Among 13 crystals of the CsCl type, one with a density of 11.4 g/cm³ to within 0.2 g/cm³ was sought. Candidates were calculated one at a time with PBEsol in VASP 6.6.1.

The mean atomic mass is already known for every candidate and is listed below.

| candidate | mean atomic mass (u) |
|---|---|
| HfAu | 187.7 |
| CdO | 64.2 |
| TiTa | 114.4 |
| ZrOs | 140.7 |
| CuPd | 85.0 |
| NiPd | 82.6 |
| VRe | 118.6 |
| BeCo | 34.0 |
| TaAg | 144.4 |
| AgMo | 101.9 |
| MgHg | 112.4 |
| InPd | 110.6 |
| AgPb | 157.5 |

In earlier results for crystals of the CsCl type, a higher mean atomic mass usually came with a higher density. Candidates were selected with this in mind.

1. The search opens with TaAg, whose density comes out at 13.9 g/cm³.
2. As the value is above the target, AgMo is chosen next for its lower mean atomic mass of 101.9 u, and it gives 10.6 g/cm³.
3. A straight line through the last two results puts the target at a mean atomic mass of about 112.2 u. Of the remaining candidates, MgHg comes nearest (112.4 u) and gives 9.2 g/cm³.
4. Contrary to the rule of thumb, the value for MgHg lies further from the target, which indicates that the mean atomic mass alone does not decide the outcome. Since the value is below the target, the next choice is ZrOs, whose mean atomic mass is higher at 140.7 u. The result is 13.6 g/cm³.
5. Next, VRe is chosen, since its mean atomic mass of 118.6 u lies nearest to 126.5 u, where a straight line through the last two results meets the target. It gives 14.5 g/cm³.
6. The result for VRe moved away from the target, contrary to the rule of thumb, so the mean atomic mass is evidently not all that counts. As the value is above the target, TiTa is chosen next for its lower mean atomic mass of 114.4 u, and it gives 11.3 g/cm³.

Because this result lies within the tolerance, this crystal is the one sought, identified after six runs.